Using r2SCAN in VASP, we calculated the Debye temperature of one candidate at a time, looking among 14 crystals of two elements for a value of 399.9 K within 20.0 K.

Earlier calculations had given the mean nearest-neighbour distance for every candidate. These values are collected in the following table.

```
candidate    structure  mean nearest-neighbour distance (Å)
Si3Bi4           P-43m                                2.727
Al2O3           Cmc2_1                                1.723
CdAg           WC type                                2.941
CuO          rock salt                                2.096
CoGe2         fluorite                                2.424
ScIn3       Cu3Au type                                3.180
SiC3             P-4m2                                1.693
GeC          rock salt                                2.173
Si3C              P3m1                                2.026
FeRh         CsCl type                                2.591
MgTe       zinc blende                                2.797
MgCd              R-3m                                3.038
TiFe         CsCl type                                2.545
SrBr2         fluorite                                3.208
```

Earlier data on crystals of two elements showed a larger mean nearest-neighbour distance mostly paired with a lower Debye temperature. The next candidate was chosen with this in mind.

1. A first run was made for TiFe, giving 580.7 K.
2. The last value exceeded the target, so MgTe, with its larger mean nearest-neighbour distance of 2.797 Å, was calculated next, giving 198.2 K.
3. A straight line through the last two results put the target at a mean nearest-neighbour distance of about 2.664 Å. Of the remaining candidates, Si3Bi4 came nearest, at 2.727 Å, and gave 180.5 K.
4. The rule of thumb failed for Si3Bi4, whose result moved away from the target. Since mean nearest-neighbour distance evidently did not settle the matter alone, we carried on. Since the value was below the target, the search moved to a smaller mean nearest-neighbour distance with FeRh, at 2.591 Å, which gave 409.9 K.

With the value inside the tolerance around the target of 399.9 K, this crystal was the answer, found after four runs.